In this section I look among 14 crystals that contain sulfur for one whose mean nearest-neighbour distance is 2.5662 Å, to within 0.0100 Å. Each candidate was calculated in turn with PBE, using VASP. The following table shows the mean atomic mass for each candidate, known in advance.

```
candidate       structure  mean atomic mass (u)
MgCdC2S6              R-3                  35.3
CdHgTeS             P-4m2                 118.2
Cd3CoSeS3            Amm2                  71.4
Cd8Se3S5             P3m1                  81.0
Mg3Cd3Te5S           P31m                  90.0
Mg4TeSe2S            P3m1                  51.9
MgCd2Se2S            Imm2                  73.2
Ge6Sn3Te3Se4S2         Cm                  86.4
Cd3TeSeS             P3m1                  96.0
Sc2S3                C2/m                  37.2
BaSrZr2S6           P-6m2                  60.0
Ge8Sn4Te8Se3S        P3m1                  97.7
Al2SeS             Pmn2_1                  41.2
ZrS               WC type                  61.6
```

To choose among the candidates, I rely on a trend seen in earlier results for crystals that contain sulfur: where the mean atomic mass is higher, the mean nearest-neighbour distance is mostly larger as well.

A first calculation, for BaSrZr2S6, gives 2.7334 Å. Since the value exceeds the target, the next candidate should have a lower mean atomic mass. I chose Al2SeS (41.2 u) and obtained 2.3836 Å. On a linear estimate, the target corresponds to a mean atomic mass of about 51.0 u. Among the candidates not yet tried, Mg4TeSe2S is closest with 51.9 u. Its result is 2.5748 Å. I stop here, since this crystal meets the target of 2.5662 Å.